Searching crystals that contain boron for a target Sommerfeld coefficient

This part of the data set looks for a crystal among 10 crystals that contain boron whose Sommerfeld coefficient is 11.8 mJ/(K²·mol of atoms), to within 0.6 mJ/(K²·mol of atoms). Candidates are calculated one after the other with PBEsol+DMFT in w2dynamics 1.1.5 on the bands of Quantum ESPRESSO 7.5. The calculations start from crystal structures that had previously been relaxed with PBEsol. The calculations assume a paramagnet at 600 K. Values of the quasiparticle mass enhancement for all candidates, taken from earlier calculations, appear in the following table.

| candidate | mass enhancement |
|---|---|
| MnFeB (P4/mbm) | 1.8 |
| MnFeB (P4/nbm) | 1.8 |
| Fe6Si2B (P-62m) | 3.1 |
| MnB (I4_1/amd) | 2.6 |
| Mn3B4 (Immm) | 3.0 |
| CrB (I4_1/amd) | 1.2 |
| Fe6Ge2B (P-62m) | 3.7 |
| MnB (Cmcm) | 2.6 |
| Fe2B (I4/mcm) | 2.1 |
| Fe5B2 (C2/c) | 2.3 |

The choice of candidates followed a trend seen in earlier results for crystals that contain boron, where a larger quasiparticle mass enhancement mostly comes with a larger Sommerfeld coefficient. For Fe6Ge2B, the first crystal tried, the result is 28.0 mJ/(K²·mol of atoms). That result is too high, so the next candidate is a crystal with a smaller quasiparticle mass enhancement: Fe2B, whose quasiparticle mass enhancement is 2.1. It gives 11.8 mJ/(K²·mol of atoms). With this the search ended, since this crystal meets the target of 11.8 mJ/(K²·mol of atoms), after two runs in total.